A target maximum zone-centre phonon frequency without LO shift among crystals of space group P6_3/mmc

We're looking through 9 crystals of space group P6_3/mmc for a maximum zone-centre phonon frequency without LO shift of 660 cm⁻¹, with a tolerance of 20 cm⁻¹. The maximum zone-centre phonon frequency without LO shift of each candidate is calculated with PET-OMAD-S in UPET as we go. We can write down the mean nearest-neighbour distance for each candidate, since earlier calculations already give it:

```
candidate  mean nearest-neighbour distance (Å)
BaAuSb                                  3.0219
Pt                                      2.7384
NaNbS2                                  2.5619
MoP2                                    2.2388
KNbS2                                   2.6350
TiAl3C3                                 2.0302
LiNbS2                                  2.4905
LiAlGa                                  2.6643
InAuO2                                  2.0703
```

Earlier results for crystals of space group P6_3/mmc show that those with a larger mean nearest-neighbour distance mostly have a lower maximum zone-centre phonon frequency without LO shift, so we use that to choose. Starting with BaAuSb, we get a maximum zone-centre phonon frequency without LO shift of 140 cm⁻¹. This undershoots. The search turns to MoP2, whose mean nearest-neighbour distance is smaller at 2.2388 Å. The result is 538 cm⁻¹. Below the target. Next is InAuO2, whose mean nearest-neighbour distance is smaller at 2.0703 Å, giving 646 cm⁻¹. So this is the crystal we were looking for.